# Tuning the product of resistivity and mean free path of HfTe2 (CdI2 type) by pressure

Calculations with PBE+D3(BJ) in GPAW 26.7.0 are used to find the pressure that brings the product of resistivity and mean free path of HfTe2 (CdI2 type) to 26.6 ×10⁻¹⁶ Ω m², within 0.6 ×10⁻¹⁶ Ω m². Calculations can be done at 0, 2, 4, 6 and 8 GPa and at no other setting.

The first run, at 0 GPa, gives 32.6 ×10⁻¹⁶ Ω m². A value that is too high at the outermost setting leaves a single direction open. The search therefore continues with 4 GPa and obtains 23.4 ×10⁻¹⁶ Ω m².

A straight line through the two latest results crosses the target near 2.6 GPa. The closest available setting is 2 GPa, and it yields 26.8 ×10⁻¹⁶ Ω m². The result lies close enough to 26.6 ×10⁻¹⁶ Ω m², so the search stops after three runs.

Every run described above is included in the table below, which keeps the order in which the runs were made.

| pressure (GPa) | resistivity × mean free path (×10⁻¹⁶ Ω m²) |
|---|---|
| 0 | 32.6 |
| 4 | 23.4 |
| 2 | 26.8 |